I wanted to find the biaxial strain in the (100) plane at which GaAl3N4 (I-42m) has a volume per atom of 10.534 Å³, give or take 0.030 Å³, and used PBEsol in Quantum ESPRESSO 7.5 to get there. I can only run the calculations at -4.5, -3, -1.5 and 0 %, so the answer has to come from one of those settings.

I started at -3 % and got 10.372 Å³. So far the value is too low. We know that stretching a crystal usually gives it more volume, so the next setting I tried was 0 %. It gave 10.694 Å³.

A linear estimate from the last two runs gives roughly -1.5 %, so the next run was at -1.5 %, the closest I can do, with 10.541 Å³. That is within the tolerance, so I stopped there.

The table below lists all of these runs in the order I ran them.

\begin{tabular}{lr}
\hline
strain (\%) & volume per atom (Å³) \\
\hline
-3 & 10.372 \\
0 & 10.694 \\
-1.5 & 10.541 \\
\hline
\end{tabular}